### Finding the share of O replaced by N that gives HfTiO4 (Cm) a chosen gap between filled and empty levels

My aim was to find the share of O replaced by N for which the gap between filled and empty levels of HfTiO4 (Cm) comes to 0.484 eV with an accuracy of 0.080 eV. I did this with PBE in Quantum ESPRESSO 7.5. Only 0, 4.17, 6.25 and 12.5 % could be used as settings in my runs.

The first calculation was at 6.25 %, and the result was 0.696 eV.

With the value too high and only one point so far, I needed a second run to see the trend. At 4.17 % I got 0.714 eV.

To correct the wrong direction of the last step, I ran 12.5 % next and obtained 0.495 eV.

Since this lies within the tolerance, I took it as the final result and stopped.